Setting the lattice parameter b of TiSnO3 (Amm2) by means of pressure

This section looks for the pressure that gives TiSnO3 (Amm2) a lattice parameter b of 5.4813 Å, within 0.0070 Å. All runs use PET-OMAD-S in UPET. Calculations are available only at 0, 2.5, 5 and 10 GPa.

Run 1 is at 0 GPa and gives 5.6110 Å. A result that is too high calls for a change of setting. The change is chosen because pressure usually shortens the lattice parameters. 2.5 GPa is taken next. It yields 5.5675 Å. The last step went the right way but not far enough. The next run is at 5 GPa, further on. It gives 5.5336 Å. A linear estimate from the last two runs puts the target near 8.9 GPa. The closest setting that can be used is 10 GPa. The run there gives 5.4807 Å. This value is close enough to the target. The search is complete.